**CdBr2 (single layer): electron affinity against strain along the line at right angles to a shortest lattice vector under uniaxial stress**

Runs with r2SCAN in GPAW are used to find the strain along the line at right angles to a shortest lattice vector under uniaxial stress at which CdBr2 (single layer) reaches an electron affinity of 3.64 eV. A deviation of up to 0.01 eV is accepted. The runs are limited to -1, 0, +1 and +2 %.

A run at 0 % comes first. It gives 3.66 eV. The value is above the target. The direction is not yet known, so a second run follows at +2 %. It gives 3.72 eV. Drawing a straight line through the last two results gives about −0.7 %. The nearest setting we can use is −1 %. There the value is 3.64 eV. This is close enough to the target of 3.64 eV. The search is complete.